### Which of the films with (11-20) faces has the wanted electron affinity

Which of 12 films with (11-20) faces has an electron affinity of 4.425 eV, within 0.050 eV? The electron affinity is calculated for one candidate at a time, with PBE+D4 in CP2K. The structures were relaxed beforehand with PBEsol, a different method. Each candidate has a known band gap. These values come from earlier calculations and are listed below.

```
candidate       crystal structure    film  band gap (eV)
AlGaPN(11-20)                P3m1   5.3 Å          1.085
BaCa2S3(11-20)              P-3m1   8.3 Å          2.169
Zn2SeS(11-20)                P3m1   7.8 Å          2.475
InCuO2(11-20)            P6_3/mmc   5.0 Å          0.196
CaSb2O6(11-20)              P-31m   5.3 Å          1.752
GaBP2(11-20)                 P3m1   7.0 Å          0.969
AlBiO3(11-20)                 R3c  10.7 Å          2.155
GaAlN2(11-20)                P3m1   9.4 Å          2.369
AlInTeC(11-20)                R3m   7.1 Å          0.446
CdZnS2(11-20)                P3m1   3.9 Å          2.756
GaAl3N4(11-20)               P3m1   7.8 Å          2.479
LiAgF2(11-20)            P6_3/mmc   7.3 Å          1.865
```

The choice is guided by earlier results. In films with (11-20) faces, a larger band gap mostly comes with a smaller electron affinity. The search begins with GaAl3N4(11-20). It gives 3.223 eV. This falls short. A smaller band gap should help, so AlGaPN(11-20) is tried. Its band gap is 1.085 eV, its result 4.395 eV. The search ends with AlGaPN(11-20). Its value of 4.395 eV lies within the tolerance. Total: two runs.